# Finding the biaxial strain in the (0001) plane at which Zn2SeS (P3m1) reaches a given maximum zone-centre phonon frequency without LO shift

Search for the biaxial strain in the (0001) plane that brings the maximum zone-centre phonon frequency without LO shift of Zn2SeS (P3m1) to 342 cm⁻¹, within 1 cm⁻¹, using PBEsol calculations in VASP 6.6.1. We are restricted to -2.4, -1.2, 0, +1.2 and +2.4 %. Any other setting cannot be run.

Starting at 0 % gives 332 cm⁻¹.

Since the value is too low and one run cannot show the trend, a run at +1.2 % follows. It gives 328 cm⁻¹.

From a linear estimate the target lies at about -3.0 %. The run at -2.4 %, as near as is available, gives 342 cm⁻¹.

Inside the tolerance, so search finished. Total: three runs.